## Determination of the share of In replaced by Al that gives GaInN2 (R-3m) a prescribed lattice parameter c

This entry determines the share of In replaced by Al at which GaInN2 (R-3m) attains a lattice parameter c of 5.307 Å, within a tolerance of 0.020 Å. The calculations use PET-OMat-S and were run in UPET. Calculations can be performed only at the following settings: 0, 33.3, 66.7 and 100 %.

The initial run is made at 66.7 %. It gives 5.244 Å. The result lies below the target. To establish which way to move, a second run is made at 33.3 %, yielding 5.358 Å. Between the adjacent settings 33.3 % and 66.7 % the result passes the target of 5.307 Å, yet neither falls within the tolerance. Interpolating linearly gives about 48 % as the point where the target would be reached. Of the two, 33.3 % comes closest, at 5.358 Å.